### Finding the pressure that gives CuRh (Cmmm) the wanted lattice parameter a

At what pressure does CuRh (Cmmm) reach a lattice parameter a of 2.685 Å, within 0.002 Å? To find out, I run calculations with r2SCAN in GPAW. The setup allows runs at 0, 3, 6 and 12 GPa, with no settings in between or beyond these.

The first run, at 6 GPa, gives 2.678 Å. The value so far is too low. Since pressure usually shortens the lattice parameters, the next run moves to 0 GPa, which gives 2.694 Å.

Linearly, the last two runs point to about 3.4 GPa. The run at 3 GPa, as close as the settings allow, gives 2.686 Å. That is close enough to the target of 2.685 Å, and the search stops after three runs.